# Locating a target substitution energy within bismuth-doped crystals

The question is which of 14 bismuth-doped crystals has a substitution energy equal to 6.7 eV to within 0.2 eV. Candidates are calculated one after another with PBEsol, using the unnamed plane-wave code. The distance to the site's neighbours of each candidate, known from earlier calculations, is listed below.

| candidate | crystal structure | defect | mean distance to neighbours (Å) |
|---|---|---|---|
| HfTi3N4 | Cmmm | Bi-doped, cell of 32 atoms | 2.330 |
| Ta3Nb5N8 | Pm | Bi-doped, cell of 32 atoms | 2.394 |
| CdTe | P3_121 | Bi-doped, cell of 24 atoms | 2.831 |
| W2MoSi6 | C2/m | Bi-doped, cell of 45 atoms | 2.737 |
| WSiGe | Amm2 | Bi-doped, cell of 24 atoms | 2.809 |
| ZnGa2O4 | spinel | Bi-doped, cell of 28 atoms | 2.200 |
| K2GeSnSb2 | P3m1 | Bi-doped, cell of 48 atoms | 2.936 |
| NbSiAs | P4/nmm | Bi-doped, cell of 24 atoms | 2.922 |
| Hf2CN | P-3m1 | Bi-doped, cell of 36 atoms | 2.453 |
| AgCSN | Pnnm | Bi-doped, cell of 32 atoms | 2.218 |
| SiGe | P2_1/m | Bi-doped, +2% biaxial strain in the (001) plane, cell of 32 atoms | 2.699 |
| PdPtGe | Pm | Bi-doped, cell of 27 atoms | 2.780 |
| ZnS | R3m | Bi-doped, cell of 30 atoms | 2.761 |
| TiTaNb2N4 | P3m1 | Bi-doped, cell of 32 atoms | 2.381 |

In earlier results for bismuth-doped crystals, crystals with a larger distance to the site's neighbours mostly had a lower substitution energy, and this is used to direct the search. The first candidate is Bi-doped NbSiAs. Its substitution energy is 1.7 eV. Below target. Selecting a smaller distance to the site's neighbours: Bi-doped Ta3Nb5N8, distance to the site's neighbours 2.394 Å, result 6.6 eV. This is the crystal that was looked for. No further candidates are examined.